Search over biaxial strain in the (11-20) plane for a target volume per atom of Ir (hcp)

Goal: the biaxial strain in the (11-20) plane at which the volume per atom of Ir (hcp) reaches 14.69 Å³, within 0.05 Å³. Calculations use MACE-MPA-0 in MACE 0.3.16. Calculations can be done for -3, -1.5, 0, +1.5 and +3 % and for no other settings.

The first run is at 0 %. It gives 14.44 Å³. The value so far is too low. It is known that stretching a crystal usually gives it more volume. So the next setting is +3 %. It gives 15.02 Å³.

A straight line through the last two runs reaches the target at about +1.3 %. The nearest available setting is +1.5 %. It gives 14.72 Å³. The value is within the tolerance. The target was 14.69 Å³. Runs made: three runs.